# Adjustment of the maximum atomic spin moment of CrTe (NiAs type) by variation of the biaxial strain in the (11-20) plane

This page records a search for the biaxial strain in the (11-20) plane that gives CrTe (NiAs type) a maximum atomic spin moment of 3.80 μB, within 0.02 μB. All runs were made with LDA in CP2K. Only the settings -2.4, -1.2, 0, +1.2 and +2.4 % can be used for the runs.

A starting run at 0 % yields 3.72 μB. Too low a value is found, but one run does not show the direction. A second run at −1.2 % gives 3.64 μB.

From a straight line through the last two results, the target is expected near +1.2 %. The run is made at +1.2 % and gives 3.79 μB. Since the tolerance is satisfied, the search stops at this point, after three runs.